This entry searches 12 crystals of three elements for a heat capacity at 300 K of 21.6 J/(K·mol of atoms) within 0.3 J/(K·mol of atoms). Each candidate is calculated in turn with PBEsol in Quantum ESPRESSO. The table lists the volume per atom of every candidate, taken from earlier calculations.

```
candidate	structure	volume per atom (Å³)
HfNbC	R3m	14.8
ZrTaC2	P4/mmm	11.7
TaNbP2	Pc	15.5
LaIr2Si2	I4/mmm	17.2
BaHgO2	R-3m	23.5
Y3ScS4	Pm-3m	19.6
YPtSb	half-Heusler	23.2
Mg4TlAg3	Im-3m	18.9
TiAl2B6	R-3m	8.4
Mg3TiB8	P6/mmm	9.1
MgCdO2	P4/mmm	11.6
AlInAs2	R3m	25.4
```

Among crystals of three elements, a larger volume per atom has mostly gone with a higher heat capacity at 300 K in earlier results. The choice of the next candidate relies on this, within crystals of three elements only.

TiAl2B6 comes first and gives 15.9 J/(K·mol of atoms).

Below target, so a larger volume per atom is needed. Mg4TlAg3, at 18.9 Å³, gives 25.2 J/(K·mol of atoms).

A linear estimate through the last two points gives a volume per atom of about 14.8 Å³, so HfNbC, at 14.8 Å³, is next. It yields 20.6 J/(K·mol of atoms).

Linear estimate: a volume per atom of about 15.7 Å³. The nearest remaining candidate, TaNbP2 (15.5 Å³), gives 21.5 J/(K·mol of atoms).

This crystal is the one sought, and the search ends after four runs.